## Finding the strain along [1-100] under uniaxial stress that gives WMoO4 (P-6m2) a target density

We look for the strain along [1-100] under uniaxial stress at which WMoO4 (P-6m2) has a density of 8.17 g/cm³, within 0.01 g/cm³, and run PET-MAD-S 1.6+D3(BJ) calculations in UPET 0.3.1 to find it. The data set contains runs at -1, -0.5, 0, +0.5 and +1 % only.

Starting at +1 %, the calculation gives 8.14 g/cm³. The value so far is too low. Since stretching a crystal usually lowers its density, the search moves to 0 %, which gives 8.20 g/cm³.

A linear estimate from the last two runs puts the target near +0.50 %. We run at +0.5 %, the closest setting available, and obtain 8.17 g/cm³. This value falls within the tolerance of the target, so the search ends here after three runs.

The table below gives each run in the sequence in which it took place.

```json
[
  {"strain (%)": 1, "density (g/cm³)": 8.14},
  {"strain (%)": 0, "density (g/cm³)": 8.20},
  {"strain (%)": 0.5, "density (g/cm³)": 8.17}
]
```